## Setting the minimum direct gap of ScAlO3 (R32) with the strain along [0001] under uniaxial stress: a worked example

The target is a minimum direct gap of 4.41 eV for ScAlO3 (R32). A deviation of up to 0.02 eV is acceptable. We change the strain along [0001] under uniaxial stress and calculate with PBEsol in VASP 6.6.1. Keep in mind that only a few settings are available. They are -2, -1, 0, +1 and +2 %.

Let us start with 0 %. The result is 4.47 eV.

This value is too high. One run does not tell us which way to go. So we make a second run at -2 %, which gives 4.26 eV.

A straight line through the two latest points crosses the target at roughly -0.6 %. So we go to -1 %, the nearest setting. This gives 4.38 eV.

We are left with two neighbouring settings, -1 % and 0 %. Their results enclose the target, 4.41 eV. Still, neither is close enough. The best we have is -1 %, which gives 4.38 eV. A linear estimate puts the target at about -0.7 %.